At which biaxial strain in the (0001) plane does CuS (P6_3mc) have a mean nearest-neighbour distance of 2.242 Å? Tolerance 0.001 Å. Runs use r2SCAN in the unnamed plane-wave code. Settings are limited to -2.4, -1.2, 0, +1.2 and +2.4 %. Other values cannot be run.

First run at 0 %: 2.234 Å. +2.4 % is next, because stretching a crystal usually moves its atoms apart and the value so far is too low. It gives 2.242 Å. Close enough to 2.242 Å. Search done after two runs.